## Crystals of space group R3m: locating a crystal with a chosen product of resistivity and mean free path

This search covers 15 crystals of space group R3m. We seek a product of resistivity and mean free path of 12.658 ×10⁻¹⁶ Ω m² within 0.700 ×10⁻¹⁶ Ω m². Each candidate is calculated in turn with r2SCAN in the unnamed plane-wave code. For each candidate, the volume per atom is known from earlier calculations. The values are as follows.

| candidate | volume per atom (Å³) |
|---|---|
| Hf2PC | 19.39 |
| Ti2InN | 14.31 |
| Hf2CN | 15.16 |
| GaMo2C | 13.14 |
| TaNbCN | 11.03 |
| Ti2CN | 12.47 |
| In2SbN | 24.09 |
| BaNiCu2 | 20.51 |
| ZrAs | 20.48 |
| Zr2CN | 15.80 |
| VMoC2 | 12.02 |
| TiTaC | 13.52 |
| MoGeC2 | 12.49 |
| TiWMoC2 | 11.64 |
| NbSiC2 | 12.30 |

For crystals of space group R3m, volume per atom and product of resistivity and mean free path mostly rise together in earlier results. A larger volume per atom therefore suggests a larger product of resistivity and mean free path.

The search begins with ZrAs, which gives 55.113 ×10⁻¹⁶ Ω m². This is too high, so a crystal with a smaller volume per atom is next: TaNbCN, with 11.03 Å³. It gives 8.871 ×10⁻¹⁶ Ω m². By a straight line through the last two points, the target lies near a volume per atom of 11.80 Å³. We take TiWMoC2, with 11.64 Å³, and obtain 10.354 ×10⁻¹⁶ Ω m². Below the target, the search moves to a larger volume per atom and takes Ti2CN (12.47 Å³). This gives 12.988 ×10⁻¹⁶ Ω m². This crystal is the one sought, and the search stops.